Out of 11 crystals of space group Imm2, which one has a shear modulus of 117 GPa within 5 GPa? Candidates are calculated one at a time with SevenNet-0 in SevenNet to answer this.

From earlier calculations, the formation energy of each candidate is already known:

| candidate | formation energy (eV/atom) |
|---|---|
| AlGa3InSb5 | -0.1402 |
| VWN2 | -0.6539 |
| HfTi2CN2 | -1.5404 |
| AlGa3InN5 | -0.5525 |
| Hf2Ti2NbC3N2 | -1.2369 |
| PtW3Si5 | -0.4322 |
| AlIn2SbAs2 | -0.2389 |
| AlGa3InAs5 | -0.3474 |
| AlGaAuSb3 | -0.0930 |
| ZnCd2TeSe2 | -0.5851 |
| AlGa3InP5 | -0.4195 |

Among crystals of space group Imm2, earlier results indicate that a higher formation energy usually goes with a lower shear modulus. That trend is used to guide the search.

The search begins with Hf2Ti2NbC3N2, for which the shear modulus is 140 GPa. The result is too high, so a crystal whose formation energy is higher comes next. That is VWN2 (-0.6539 eV/atom), which gives 114 GPa. This crystal fits the requirement, so no further candidates need to be checked.